Which of 13 crystals that contain lead has a bulk modulus of 35.30 GPa, within 4.00 GPa? To find out, we calculate the bulk modulus with MACE-MPA-0 in MACE for one candidate after another. Earlier calculations provide the mean nearest-neighbour distance for all candidates. They are collected here.

```
candidate	structure	mean nearest-neighbour distance (Å)
MgMoPb2O6	Fm-3m	2.141
CaCu2PbSe4	I-4	2.532
CdPbTeSe	R3m	3.013
Sr6SnPbO2	Fm-3m	2.802
Ba4ZrHfPb2O12	I4/mmm	2.294
SiSn3Pb2	P3m1	2.753
Ta4SnPbC4	P3m1	2.172
Ge2SnPbSe4	P4/mmm	2.962
La2TiPbO6	R-3	2.125
Ge9Pb	R3m	2.500
Al2Ni7Pb2	P-6m2	2.441
CdPb2Se2S	Immm	2.879
Si5PbC6	P3m1	1.932
```

We rely on a trend seen in earlier results for crystals that contain lead. Those with a larger mean nearest-neighbour distance mostly have a lower bulk modulus.

The first candidate is Al2Ni7Pb2, whose bulk modulus comes out at 125.94 GPa. Since the result exceeds the target, the next choice is CdPbTeSe, whose mean nearest-neighbour distance of 3.013 Å is larger. It yields 37.73 GPa. This crystal is the one the search was for. It took two runs to find it.